Calculations with HSE06 in VASP 6.6.1 were made one candidate at a time to find which of 11 crystals that contain bismuth had a band gap of 1.31 eV, with a tolerance of 0.10 eV. All structures used here had first been relaxed with r2SCAN. The values of the mean atomic mass, known in advance for each candidate, are collected below.

| candidate | structure | mean atomic mass (u) |
|---|---|---|
| KMnBi | P4/nmm | 101.01 |
| ScBiO3 | R3c | 60.39 |
| Ba2TaBiO6 | R-3 | 76.06 |
| GeSnBiSb3Te8 | Pm | 127.60 |
| Cd4Bi2O | I4/mmm | 126.23 |
| BiSbTe2S | Cm | 123.60 |
| CdSnBiSb | I2_12_12_1 | 140.47 |
| HfRhBi | half-Heusler | 163.46 |
| AlBiO3 | cubic perovskite | 56.79 |
| Bi2O3 | P-4b2 | 93.19 |
| AlIn2BiAs2 | Cm | 102.57 |

For crystals that contain bismuth, earlier work had found that the band gap tended to be smaller when the mean atomic mass was higher. This served as a guide in choosing candidates.

The search began with AlBiO3, which gave 2.83 eV.

The value lay above the target. The next candidate therefore had a higher mean atomic mass: Bi2O3, with 93.19 u, which gave 1.36 eV.

This crystal matched the target, and the search was complete after two runs.